Which of the crystals that contain magnesium has the wanted longitudinal speed of sound

The task is to find, among 10 crystals that contain magnesium, a crystal with a longitudinal speed of sound of 9.4 km/s, within 0.1 km/s. We calculate the longitudinal speed of sound for one candidate after another, with PET-OMat-S in UPET.

The following table gives the mean nearest-neighbour distance for each candidate, as obtained in earlier calculations.

| candidate | structure | mean nearest-neighbour distance (Å) |
|---|---|---|
| MgZn2CdSe4 | P-42m | 2.53 |
| MgSnS2 | P4/mmm | 2.80 |
| Mg4Si3GeN8 | P1 | 1.84 |
| MgVAsP | P-3m1 | 2.53 |
| MgCdHgSe3 | P3m1 | 2.65 |
| MgHg4Te2Se3 | R3m | 2.73 |
| MgZn3Se4 | P-4m2 | 2.50 |
| MgZnMo2O8 | P2 | 1.87 |
| NaLiMgMn3O8 | R3m | 1.95 |
| Mg3ZnBe2Cd2S8 | P2 | 2.31 |

For crystals that contain magnesium, earlier results suggest a simple trend: the mean nearest-neighbour distance and the longitudinal speed of sound tend to move in opposite directions, so a larger mean nearest-neighbour distance mostly means a lower longitudinal speed of sound. We let this trend guide the search.

Our starting candidate is MgZn2CdSe4. Its longitudinal speed of sound turns out to be 4.1 km/s. This is too low, so we turn to a crystal with a smaller mean nearest-neighbour distance: Mg4Si3GeN8, whose mean nearest-neighbour distance is 1.84 Å. It gives 9.4 km/s. This is close enough to the target, so we have found the crystal in question.